Goal: find the biaxial strain in the (0001) plane that brings the in-plane stress of Al2O3 (R-3c) to −11.843 GPa, give or take 1.000 GPa. Method: MACE-MPA-0+D3(BJ), code: MACE. Calculations can be done at -2, -1, +1 and +2 %, and at no other setting.

A first calculation at +2 % yields 10.418 GPa. The value so far is too high. Since more stretching needs more tensile stress, the next setting to try is +1 %, which gives 5.389 GPa. Drawing a straight line through the last two points puts the target near −2.4 %. So we go to −2 %, which gives −12.241 GPa. That is within the tolerance, so the search ends here.